## Finding a crystal with a chosen mean nearest-neighbour distance among crystals that contain germanium

The aim is to find, among 11 crystals that contain germanium, one with a mean nearest-neighbour distance of 1.9706 Å within 0.0200 Å. Candidates are calculated one at a time with PBEsol in VASP 6.6.1. For all candidates the mean atomic mass is known in advance, as listed here.

```
candidate             mean atomic mass (u)
GeSnCO (R3m)                            55
Si2GePb2C3 (Fmm2)                       72
HfTi2TaSi4Ge4 (C222)                    72
Ge2Bi2O7 (Fd-3m)                        61
GeSnTeSe (P4/mmm)                       99
Pt7Si2Ge2 (P3m1)                       142
TiHg4GeSe8 (C2)                        111
SiGeAs2O (Cc)                           53
PdRuGe (P4/nmm)                         93
HgGeO3 (C2/m)                           64
Pt4SiGe (Pmn2_1)                       147
```

Earlier results for crystals that contain germanium show that those with a higher mean atomic mass mostly have a larger mean nearest-neighbour distance. This guides the choice of candidates. The first candidate is Pt7Si2Ge2, whose mean nearest-neighbour distance comes out as 2.4486 Å. Since the result is too high, PdRuGe is chosen next for its lower mean atomic mass of 93 u. The result is 2.4551 Å. The result for PdRuGe moved away from the target, contrary to the rule of thumb. The mean atomic mass therefore does not decide the matter alone. The search continues. As the value is above the target, SiGeAs2O is tried next, having a lower mean atomic mass (53 u). It yields 1.9814 Å. The crystal therefore meets the requirement, and the search stops after three runs.